# Finding the share of Sc replaced by Al that gives Sc3InN4 (C2/m) the wanted mean nearest-neighbour distance

Here the target is a mean nearest-neighbour distance of 2.05 Å for Sc3InN4 (C2/m), within 0.01 Å, and the quantity we vary is the share of Sc replaced by Al. Calculations are done with PBE in VASP 6.6.1. Keep in mind that calculations are available only at 0, 33.3, 66.7 and 100 %, so the answer has to be one of these settings.

We start at 66.7 % and obtain 2.10 Å.

The value is above the target. With only one point we cannot yet tell the direction, so we try 33.3 %, which gives 2.17 Å.

The linear estimate through the last two runs is about 91 %. At 100 %, the nearest setting available, the result is 2.05 Å.

The target is met within the tolerance, and the search is complete.